Which crystal has a band gap of 3.697 eV, within 0.200 eV? There are 10 crystals of two elements to choose from. We calculate the band gap for one at a time, with HSE06@PBE in GPAW. All structures were first relaxed. This was done with rev-vdW-DF2. The mean atomic mass is known in advance for each crystal. Here are the values.

| candidate | mean atomic mass (u) |
|---|---|
| PbO (P4/nmm) | 111.6 |
| SnSe2 (CdI2 type) | 92.2 |
| GaN (zinc blende) | 41.9 |
| MgO (P4/mmm) | 20.2 |
| LiCl (I4/mmm) | 21.2 |
| GeSe (Cmcm) | 75.8 |
| CdCl2 (R-3m) | 61.1 |
| HF (Cmc2_1) | 10.0 |
| PbSe (zinc blende) | 143.1 |
| Sb2O3 (Pccn) | 58.3 |

Earlier results for crystals of two elements show that those with a higher mean atomic mass mostly have a smaller band gap. We use this to choose the next candidate. The search begins with PbSe, which gives 0.999 eV. We are too low. A crystal with a lower mean atomic mass should help. PbO has 111.6 u and gives 2.010 eV. Fit a straight line to the last two results. The target then lies at a mean atomic mass of roughly 59.0 u. So we take Sb2O3, whose mean atomic mass is 58.3 u. It gives 2.844 eV. This is too low. So we pick a crystal with a lower mean atomic mass: GaN, with 41.9 u. It gives 2.874 eV. The result lies below the target. So we turn to LiCl, which has a lower mean atomic mass of 21.2 u. Its value is 6.956 eV. Summary of the search. Lower bound on the mean atomic mass: 21.2 u. Upper bound: 41.9 u. Both bounds follow from the results so far and the search rule. Untried candidates in this range: none. Closest result: GaN, with 2.874 eV.